### Finding a target Debye temperature among crystals of four elements

The task was to find a crystal with a Debye temperature of 358.15 K, within 20.00 K, among 13 crystals of four elements. Calculations used MACE-MPA-0 in MACE 0.3.16, one crystal after another.

We started from earlier results. The table gives the volume per atom for each candidate.

```
candidate,volume per atom (Å³)
PtIr3Si3Ge (Pm),15.031
LaNbSn2O6 (C2/m),16.070
TiTaVSi6 (P2),13.785
KHgAs3O6 (R3),20.488
Ta3NbV2N3 (P1),12.689
Ta4InTe4Se4 (F-43m),26.813
In4SbAsP2 (R3m),29.579
In2BAsP2 (Imm2),22.013
TiNbPC (P4/mmm),12.822
CsNdNi4As4 (C2/m),19.734
YNbNi2Sn2 (R3m),19.778
Mg2HgTe2Se (I-4m2),32.918
GaTlSeO (Pmm2),23.242
```

For crystals of four elements, earlier data linked volume per atom and Debye temperature. A larger volume per atom mostly came with a lower Debye temperature. That guided which candidate we tried.

We started with TiNbPC. It gave 622.33 K.

Too high. The next candidate needed a larger volume per atom. GaTlSeO had 23.242 Å³ and gave 137.99 K.

Fitting a straight line to the last two results gave a volume per atom of about 18.506 Å³. The next run was on CsNdNi4As4, with 19.734 Å³. The value was 212.57 K.

This was too low. We picked TiTaVSi6, with a smaller volume per atom of 13.785 Å³. The result was 659.14 K.

A linear estimate placed the target at a volume per atom of about 17.795 Å³. Among the remaining crystals, LaNbSn2O6 was closest at 16.070 Å³. It came out at 334.16 K.

The linear estimate gave a volume per atom of about 15.901 Å³. PtIr3Si3Ge, at 15.031 Å³, was the nearest candidate left. Its result was 355.15 K.

This was the crystal we were looking for. The search stopped.